Cd7HgTe2S6 (P3m1): adjusting the biaxial strain in the (0001) plane to match a given mean nearest-neighbour distance

We want the biaxial strain in the (0001) plane that brings the mean nearest-neighbour distance of Cd7HgTe2S6 (P3m1) to 2.5573 Å, with a tolerance of 0.0010 Å. To find it, we run calculations with PBE+D3(BJ) in SIESTA 5.4.2 at several settings. Only the settings -1, 0, +1 and +2 % are open to us, so we work with these.

At -1 %, the first calculation gives 2.5535 Å. With the result too low, we use a piece of physics: stretching a crystal usually moves its atoms apart. That puts the next setting at +1 %, and the calculation gives 2.5666 Å. The last two runs define a straight line that meets the target at around -0.4 %. At 0 %, the closest setting, we get 2.5600 Å. Here the search runs out of settings. Between the neighbours -1 % and 0 % the result passes through 2.5573 Å, but neither lands within the tolerance. We report 0 % as the closest, with 2.5600 Å, and note that a straight line between the two results meets the target at about -0.4 %.